Target: a mean nearest-neighbour distance of 1.8500 Å for ZnSiO3 (Imm2), with a tolerance of 0.0020 Å. We vary the biaxial strain in the (010) plane and calculate each case with PET-OMat-S in UPET. The settings we can actually compute are -2, -1, 0, +1 and +2 %, and no others.

The first run, at +2 %, gives 1.8671 Å. We are too high at the moment. We know that stretching a crystal usually moves its atoms apart. That points to +1 %, which gives 1.8599 Å. From the last two runs, a straight line gives about −0.4 %. Closest available is 0 %, which gives 1.8501 Å. The search ends at 0 % with 1.8501 Å, after three runs.